The formation energy of crystals of four elements: a search for a given value

Which of 9 crystals of four elements has a formation energy of -2.628 eV/atom, within 0.090 eV/atom, is examined here with AM05 in SIESTA, the formation energy being calculated for one candidate at a time.

Earlier calculations provide the mean nearest-neighbour distance for each candidate, as summarized below.

```
candidate    structure  mean nearest-neighbour distance (Å)
Mg4Al6SO12       I-43m                                 1.85
LiLaCdSb2         Pmmm                                 3.00
Mg2ZrGeO6           R3                                 1.97
NiPd3Si2Ge2         Pm                                 2.41
Sr2TiSnO6        Fm-3m                                 2.13
NaBiTeSe          P3m1                                 2.91
MgZnSnO4          Imma                                 2.03
LaNbPb2O6         C2/m                                 2.14
InB4Sb4As          R3m                                 2.29
```

In earlier results for crystals of four elements, crystals with a larger mean nearest-neighbour distance were mostly found to have a higher formation energy, and this was taken into account in choosing the next candidate. A value of -1.914 eV/atom is found for the first candidate, MgZnSnO4. This result is too high, so a crystal with a smaller mean nearest-neighbour distance is taken next: Mg4Al6SO12, with a mean nearest-neighbour distance of 1.85 Å. It gives -2.774 eV/atom. A straight-line estimate through the latest two results gives a mean nearest-neighbour distance of about 1.88 Å. Of the candidates not yet calculated, Mg2ZrGeO6 lies nearest, at 1.97 Å, and yields -2.584 eV/atom. The target of -2.628 eV/atom is reached within the tolerance, and the search was completed after three runs with this crystal.